Calculations with MS2 in VASP 6.6.1 are used to search 13 crystals that contain indium for one with an effective hole mass of 0.224 mₑ, within 0.020 mₑ. Only one candidate is calculated at a time. Prior to these calculations, each crystal structure was relaxed with PBEsol.

Earlier calculations give the band gap of the candidates, which is tabulated below.

\begin{tabular}{lr}
\hline
candidate & band gap (eV) \\
\hline
AlGaIn2N4 (P3m1) & 0.5 \\
AlGaInP3 (Imm2) & 1.8 \\
AlIn2SbAs2 (P3m1) & 0.3 \\
Y2Sc2InN5 (P1) & 1.0 \\
AlGaInAs3 (Imm2) & 0.9 \\
AlGa4InN6 (P3m1) & 1.1 \\
AlIn3SbP3 (R3m) & 0.6 \\
YInN2 (I4\_1/amd) & 1.4 \\
Sc2GaIn2N5 (Cm) & 1.8 \\
Sc2AlIn2N5 (Cm) & 2.2 \\
NaIn2AgS4 (C2/m) & 1.3 \\
LiIn2CuSe4 (I-4) & 0.8 \\
Ga3InP4 (R3m) & 1.5 \\
\hline
\end{tabular}

Earlier results for crystals that contain indium show that those with a larger band gap mostly have a larger effective hole mass. This is used to guide the choice of the next candidate.

NaIn2AgS4 is calculated first. The result is 0.917 mₑ. Since the result exceeds the target, the next candidate should have a smaller band gap. AlIn2SbAs2 is chosen (0.3 eV), and 0.078 mₑ is obtained. The linear estimate from the last two results is a band gap of about 0.5 eV. Since AlGaIn2N4, at 0.5 eV, is the closest candidate remaining, it is calculated next, giving 0.281 mₑ. On the basis of the results obtained and the rule used to guide the search, the required crystal is expected to have a band gap between 0.3 eV and 0.5 eV. None of the candidates not yet calculated falls within this interval. The closest value found is that of AlGaIn2N4, 0.281 mₑ, and the search is therefore ended after three runs.